At what share of Ba replaced by Sr does the density of BaIF (P4/nmm) come to 4.33 g/cm³, within 0.04 g/cm³? To answer this, we carried out PBE calculations with ABINIT 10.8.3. Runs could be performed only at 0, 25, 50, 75 and 100 %.

The search begins at 0 %, with a result of 5.14 g/cm³. Because the first run was made at an extreme setting and its value came out too high, the search can move in one direction only. With 25 %, the result is 4.77 g/cm³. Fitting a straight line to the last two points gives an estimate of about 55 %. The next run is at the nearest available setting, 50 %, and gives 4.56 g/cm³. The linear estimate based on the last two runs is about 77 %. At 75 %, the nearest setting available, the result is 4.41 g/cm³. A straight line through the last two runs reaches the target at about 88 %. The nearest available setting is 100 %, which gives 4.30 g/cm³. With this, the target of 4.33 g/cm³ is met within the tolerance, and the search is finished after five runs.